The task is to find a biaxial strain in the (0001) plane for GaIn3Se3S (P3m1). At that biaxial strain in the (0001) plane, the minimum direct gap should be 1.424 eV, within 0.020 eV. Calculations with HSE06 in VASP answer this. The structures came from an earlier relaxation. That relaxation used PBE+D3(BJ). The settings at which a calculation may be performed are restricted to -1, -0.5, 0, +0.5 and +1 %.

The search begins at 0 %. There the value is 1.239 eV. The result falls short of the target. A second run is needed to find the direction. At −0.5 % the value is 1.338 eV.

Draw a straight line through the last two results. It meets the target near −0.93 %. The closest setting is −1 %, which gives 1.438 eV. The value is close enough to the target. No further runs are needed.